## Search among crystals of space group I4/mmm for a wanted elastic constant C44

Which of 11 crystals of space group I4/mmm has an elastic constant C44 of 97 GPa, within 5 GPa? To answer this, the elastic constant C44 was calculated for one candidate at a time with PBE in VASP.

For reference, the table below lists the volume per atom of all candidates, taken from earlier calculations.

```json
[
  {"candidate": "NbRe2", "volume per atom (Å³)": 15.94},
  {"candidate": "Ti2Zn", "volume per atom (Å³)": 16.32},
  {"candidate": "SrGa2Pd2", "volume per atom (Å³)": 20.80},
  {"candidate": "CsRb3I2Br2", "volume per atom (Å³)": 50.57},
  {"candidate": "Hf2Zn", "volume per atom (Å³)": 19.80},
  {"candidate": "VNi2", "volume per atom (Å³)": 11.65},
  {"candidate": "Cs2CdCl4", "volume per atom (Å³)": 35.43},
  {"candidate": "Cd3Br4F2", "volume per atom (Å³)": 31.57},
  {"candidate": "FeCo4", "volume per atom (Å³)": 11.06},
  {"candidate": "YSc2InN4", "volume per atom (Å³)": 12.80},
  {"candidate": "Al2CoNi", "volume per atom (Å³)": 11.91}
]
```

For crystals of space group I4/mmm, earlier results indicate that the elastic constant C44 is mostly lower where the volume per atom is larger. This relation was used to choose candidates.

The search opens with FeCo4, whose elastic constant C44 comes out at 114 GPa. Too high. A crystal with a larger volume per atom is chosen, NbRe2 (15.94 Å³), and gives 134 GPa. The result for NbRe2 moved away from the target, contrary to the rule of thumb, so the volume per atom is evidently not all that counts. As the value is above the target, SrGa2Pd2 is chosen next for its larger volume per atom of 20.80 Å³, and it gives 26 GPa. The linear estimate based on the last two results is a volume per atom of about 17.61 Å³. Of the candidates not yet calculated, Ti2Zn (16.32 Å³) lies nearest and yields 113 GPa. From a straight line through the two most recent results, the target corresponds to a volume per atom of roughly 17.14 Å³. The nearest remaining candidate, Hf2Zn (19.80 Å³), gives 97 GPa. The search thus ends with this crystal, which meets the target within the tolerance.